## A search over crystals that contain tellurium for a chosen Debye temperature

In this exercise we look among 10 crystals that contain tellurium for one with a Debye temperature of 240 K, within 4 K. The Debye temperature is calculated for one candidate at a time with Stillinger-Weber in LAMMPS 22 Jul 2025.

For each candidate we already know the mean atomic mass, as listed below.

```
candidate           mean atomic mass (u)
Zn5CdTe3Se3 (Cm)                      88
Hg6Te3Se2S (P3m1)                    148
Hg5TeSeS3 (Imm2)                     131
Zn5TeSe3S (Imm2)                      72
Zn2Cd4Te5S (P1)                      104
ZnCdTe2 (I-42d)                      108
CdHgTeS (P3m1)                       118
Zn3Cd3Te5Se (P3m1)                   104
Cd3TeSeS (P3m1)                       96
Hg4Te3Se (R3m)                       158
```

For crystals that contain tellurium, earlier results suggest that a higher mean atomic mass mostly goes with a lower Debye temperature. This trend helps us decide which candidate to try next. We begin the search with Zn2Cd4Te5S, obtaining a Debye temperature of 211 K. The result lies below the target. Following the rule of thumb, we pick a crystal whose mean atomic mass is lower, namely Cd3TeSeS (96 u), and obtain 241 K. This is the crystal we wanted, found after two runs.